Finding the strain along [111] under uniaxial stress that gives InP (zinc blende) the uniaxial stress we want

At which strain along [111] under uniaxial stress does InP (zinc blende) reach a uniaxial stress of -2.357 GPa, within 0.300 GPa? I worked this out with PBEsol calculations in VASP 6.6.1. For the setting itself, the options are limited to -2.4, -1.2, +1.2 and +2.4 %.

First I tried -1.2 % and got -1.282 GPa.

With the current value too high, and given that more stretching needs more tensile stress, the sensible next step was -2.4 %. It produced -2.551 GPa.

This lands close enough to the target of -2.357 GPa, and the search ended after two runs.

Interpolating between the runs, exactly -2.357 GPa would be reached at about -2.22 %.